This section looks for a crystal among 13 films with (11-20) faces that contain arsenic whose ionisation energy is 4.891 eV, within 0.030 eV. Candidates are calculated one after another with PBEsol in VASP. From earlier calculations, the candidates have the following values of the band gap.

| candidate | crystal structure | film | band gap (eV) |
|---|---|---|---|
| Cd2Si2AsP3(11-20) | – | 8 Å, As at the surface | 0.48 |
| In2BAs3(11-20) | P3m1 | 6.0 Å | 0.34 |
| Al2GaAs2P(11-20) | P3m1 | 5.9 Å | 0.28 |
| B2SbAs(11-20) | R3m | 8.9 Å | 0.20 |
| Ga2In2SbAs3(11-20) | R3m | 6.4 Å | 0.23 |
| Ga2BiAs(11-20) | R3m | 4.2 Å | 1.04 |
| Al2Ga2InAs5(11-20) | R3m | 4.1 Å | 1.65 |
| Al4AsP3(11-20) | R3m | 7.8 Å | 1.20 |
| Al3As2P(11-20) | P3m1 | 4.0 Å | 1.96 |
| AlGa2AsP2(11-20) | P3m1 | 5.9 Å | 0.29 |
| Al2SbAs(11-20) | P3m1 | 4.2 Å | 1.65 |
| Al2GaIn2As5(11-20) | R3m | 4.1 Å | 1.65 |
| ZnPtAs2(11-20) | R3m | 4.0 Å | 0.34 |

Earlier results for films with (11-20) faces that contain arsenic show that those with a larger band gap mostly have a higher ionisation energy. This guides the choice of candidates.

The search begins with Al4AsP3(11-20), which gives 5.655 eV.

Too high. The search turns to B2SbAs(11-20), whose band gap of 0.20 eV is smaller, and finds 4.899 eV.

This is the crystal that was looked for, so the search ends here.